Calculations with Quantum ESPRESSO, using rVV10, are performed candidate by candidate in order to find which of 10 crystals of two elements has an effective hole mass of 0.373 mₑ, within 0.030 mₑ. The table below lists the band gap of each candidate, taken from calculations carried out previously.

| candidate | structure | band gap (eV) |
|---|---|---|
| BeCl2 | Ibam | 6.2 |
| Sn2S3 | Pnma | 0.5 |
| MoS2 | P6_3/mmc | 0.8 |
| SiSe2 | CdI2 type | 0.3 |
| AlAs | zinc blende | 1.5 |
| WS2 | P6_3/mmc | 0.9 |
| AlAs | wurtzite | 1.5 |
| BN | Fmm2 | 3.4 |
| BN | R3m | 4.1 |
| Te2C | rutile | 0.3 |

Which candidate to try is decided with reference to crystals of two elements, for which earlier work shows that a larger band gap is mostly accompanied by a larger effective hole mass.

The first candidate is WS2, whose effective hole mass comes out at 0.669 mₑ. This is too high, so a crystal with a smaller band gap is taken next: SiSe2, whose band gap is 0.3 eV. It gives 0.370 mₑ. As the value lies within the tolerance of the target, this crystal is the one sought, found after two runs.